The following question is considered: at which pressure is a volume per atom of 12.228 Å³ obtained for NiSi2 (fluorite), within 0.050 Å³? It is answered by calculations with PBEsol in Quantum ESPRESSO 7.5. The settings open to calculation are restricted to 0, 4, 8, 12 and 16 GPa.

A first calculation is made at 0 GPa, giving 13.051 Å³. Because the current result is too high and pressure lowers the volume per atom, the search proceeds to 8 GPa. The value found there is 12.472 Å³. A linear estimate from the last two runs places the target at about 11.4 GPa. The run is therefore made at 12 GPa, the nearest available setting, and yields 12.226 Å³. Since this falls within the tolerance, the search is complete, three runs having been made.